# Screening crystals that contain sodium by formation energy

Which of 12 crystals that contain sodium has a formation energy of -0.4065 eV/atom, within 0.0800 eV/atom? The formation energy is calculated with r2SCAN in the unnamed code, one candidate at a time. From earlier calculations, the candidates have the following volumes per atom:

\begin{tabular}{lr}
\hline
candidate & volume per atom (Å³) \\
\hline
NaLi3H8Cl4O4 (C2/m) & 11.84 \\
NaLiAl2Se4 (C222\_1) & 25.55 \\
Na3SbSe4 (I-43m) & 26.34 \\
NaSr2Ta3O10 (P4/mmm) & 14.50 \\
Na3S2O (P3) & 19.12 \\
NaScBi2Sb2 (Pm) & 28.10 \\
NaAuSe (P6\_3/mmc) & 22.89 \\
K2Na2H4Se3S (Cm) & 22.64 \\
NaLi3PbO4 (P-1) & 11.06 \\
NaSrInHg (P4/mmm) & 29.09 \\
NaWO3 (cubic perovskite) & 11.65 \\
NaLiH4Cl2O2 (Cmcm) & 12.50 \\
\hline
\end{tabular}

For crystals that contain sodium, earlier results link volume per atom and formation energy: where the volume per atom is larger, the formation energy is mostly higher. This trend guides the choice.

First comes NaSr2Ta3O10, whose formation energy is -3.1120 eV/atom.

The value falls short of the target. A crystal with a larger volume per atom is next, NaScBi2Sb2 with 28.10 Å³, and it gives -0.3598 eV/atom.

This crystal is the one sought, and the search ends.